# Searching crystals of space group P-3m1 that contain oxygen for a target elastic constant C12

Among 9 crystals of space group P-3m1 that contain oxygen, which one comes to an elastic constant C12 of 62.2 GPa, within 2.0 GPa? To find out, MACE-MPA-0 calculations are run in MACE 0.3.16, one crystal at a time.

The formation energy of each candidate is known from earlier calculations:

\begin{tabular}{lr}
\hline
candidate & formation energy (eV/atom) \\
\hline
ScGaCu2O4 & -1.97 \\
Sc2O3 & -3.58 \\
Y2PTe2O & -1.09 \\
ZrPb2O6 & -1.73 \\
Ba2Li2Mg2O5 & -2.26 \\
SrTiAl2O6 & -2.92 \\
Ca2MgO3 & -2.94 \\
Ba3ZrRu2O9 & -2.39 \\
LaLuAl2O6 & -3.33 \\
\hline
\end{tabular}

Among crystals of space group P-3m1 that contain oxygen, a higher formation energy has mostly gone with a lower elastic constant C12 in earlier results. The search uses this to pick candidates. We start with SrTiAl2O6. Its elastic constant C12 comes out as 108.1 GPa. Above the target. Next is ZrPb2O6, with a formation energy of -1.73 eV/atom, which is higher. The calculation gives 73.1 GPa. From the last two results, a straight line meets the target at a formation energy of roughly -1.36 eV/atom. Among those left, Y2PTe2O is nearest with -1.09 eV/atom, and its result is 45.5 GPa. After three runs, the search ends without a match. The results so far, together with the rule that guided the search, place the wanted formation energy between -1.73 eV/atom and -1.09 eV/atom, but none of the untried candidates falls in that range. The closest result was that of ZrPb2O6, at 73.1 GPa.